# ZrTiGe2O6 (P4/mmm): dependence of the change in volume per atom on pressure

Calculations with PBEsol in VASP were used to find the pressure that brings the change in volume per atom of ZrTiGe2O6 (P4/mmm) to −3.2 % within 0.1 %. Calculations are available only at 2, 4, 6 and 8 GPa.

Starting at 8 GPa, the calculation gives −4.1 %.

An end setting was used first and its value is too low. Only one side is left to search, and 4 GPa comes next, with −2.1 %.

A linear estimate based on the last two runs gives about 6.2 GPa. Of the available settings, 6 GPa is closest. It yields −3.1 %.

The result agrees with the target of −3.2 % within the tolerance, so no further runs were made.